# Candidates among crystals that contain zinc for a wanted volume per atom

Here is how I searched 15 crystals that contain zinc for a volume per atom of 31.5 Å³, within 0.4 Å³. The runs used Stillinger-Weber in LAMMPS, one candidate at a time.

These are the known mean atomic masses of the candidates:

| candidate | structure | mean atomic mass (u) |
|---|---|---|
| ZnCd2HgSe2S2 | Aem2 | 89.1 |
| Zn2Cd3Te5 | R3m | 110.6 |
| ZnCdSe2 | P-4m2 | 83.9 |
| ZnCdHg2Te4 | I-42m | 136.2 |
| Zn4TeSe2S | I-4 | 72.4 |
| Zn2Cd2SeS3 | R3m | 66.3 |
| ZnCd3Te3S | R3m | 102.2 |
| ZnCd2HgSe4 | P-4m2 | 100.8 |
| Zn2HgS3 | P6_3mc | 71.3 |
| Zn2Cd3Te2S3 | Cm | 81.9 |
| Zn3Te2S | P3m1 | 80.6 |
| Zn7HgSe2S6 | Cm | 63.0 |
| Zn6Se5S | Cm | 68.3 |
| ZnCd2Hg2Te5 | Imm2 | 132.9 |
| Zn5Cd2Te6S | R3m | 96.4 |

Earlier results for crystals that contain zinc show that those with a higher mean atomic mass mostly have a larger volume per atom. I used that to pick the next candidate. I started with ZnCd2HgSe2S2, which gave 25.0 Å³. That is too low, so I picked a crystal with a higher mean atomic mass: ZnCd2Hg2Te5, at 132.9 u. It gave 32.7 Å³. The value was too high, so the next candidate needed a lower mean atomic mass. Zn2Cd3Te5 has 110.6 u. Its result was 31.6 Å³. That matches 31.5 Å³ within the tolerance. This is the one. It took three runs.